Among 9 crystals of space group R-3c, the search looks for a formation energy of -2.043 eV/atom, within 0.050 eV/atom. Each candidate is calculated in turn with MACE-MPA-0 in MACE.

Earlier calculations give the following volume per atom for the candidates.

```
candidate  volume per atom (Å³)
LaAl7Au3                  18.78
InBO3                     10.89
GdAlO3                    10.53
GaBO3                      8.97
TlBO3                     12.07
TaAgO3                    12.50
AlSbO3                    10.96
Ti3N2                     11.17
AlBO3                      8.25
```

Guide for crystals of space group R-3c, from earlier results: a larger volume per atom mostly comes with a higher formation energy.

First: AlBO3, with a formation energy of -2.866 eV/atom. The result falls short, so the search moves to a larger volume per atom: Ti3N2 (11.17 Å³) yields -1.542 eV/atom. On a straight line through the last two points, the target lies near a volume per atom of 10.07 Å³. GdAlO3 (10.53 Å³) is nearest and yields -3.421 eV/atom. A straight line through the last two results puts the target at a volume per atom of about 11.00 Å³. Of those left, AlSbO3 comes nearest (10.96 Å³) and gives -2.048 eV/atom. With this result the search is complete: this crystal meets -2.043 eV/atom.